**Tuning the lattice parameter c of MgTi2O5 (Cmcm) by pressure**

The goal is a lattice parameter c of 9.9172 Å for MgTi2O5 (Cmcm), within 0.0100 Å. The setting varied is the pressure. Calculations use PBEsol in ABINIT 10.8.3. Runs are possible only at the following settings: 0, 3, 6 and 9 GPa.

The starting setting is 0 GPa. The calculated value there is 9.9909 Å.

The current value is too high. It is known that pressure usually shortens the lattice parameters. The search therefore moves to 3 GPa, which gives 9.9155 Å.

With 9.9155 Å, the run at 3 GPa satisfies the target. No further runs are needed. The search used two runs.